**Screening point defects in crystals that contain carbon for a target substitution energy**

This memo covers a search through 14 point defects in crystals that contain carbon for a substitution energy of 5.401 eV, with a tolerance of 0.100 eV. I run PBEsol calculations in GPAW 26.7.0 on one candidate at a time.

For each candidate, the change in volume per atom is known from earlier calculations:

```
candidate  crystal structure                                                              defect  change in volume (%)
SnGeSiC                  R3m                                          Bi-doped, cell of 28 atoms                   1.9
HfC                rock salt                                          Sc-doped, cell of 32 atoms                   0.0
YB2C2                 P4/mbm                                          Cl-doped, cell of 40 atoms                   4.2
Si4Ge3C                  R3m   Co-doped, +3% biaxial strain in the (111) plane, cell of 32 atoms                  -0.2
Ca3VAs2C               P-6m2                                          Ta-doped, cell of 28 atoms                   0.6
Ta2C               CdI2 type                                          Mo-doped, cell of 27 atoms                  -0.5
ZrSiC2                P6_3mc  Nb-doped, +1% biaxial strain in the (0001) plane, cell of 32 atoms                  -0.5
Si3Ge2C                I-4m2                                           B-doped, cell of 30 atoms                   1.0
TiC                rock salt                                          Hf-doped, cell of 32 atoms                   1.7
Si4GeC3                P-43m                                           P-doped, cell of 32 atoms                  -1.5
Si2GeC                Pmn2_1                                          Ga-doped, cell of 32 atoms                  -2.1
Si3GeC4                 P3m1                                           B-doped, cell of 32 atoms                   1.4
TiSi4C5                   Cm                                          Al-doped, cell of 30 atoms                   1.1
Zr3NbC4                 R-3m                                          Ta-doped, cell of 32 atoms                  -0.9
```

I picked the candidate using earlier results for point defects in crystals that contain carbon, where the substitution energy is mostly higher when the change in volume per atom is larger. I began with Ta-doped Ca3VAs2C. Its substitution energy comes out as -0.380 eV. That is too low, so the next candidate should have a larger change in volume per atom. I chose Cl-doped YB2C2, whose change in volume per atom is 4.2 %. It gives 5.429 eV. That is within tolerance of the target, so this is the crystal the search was for.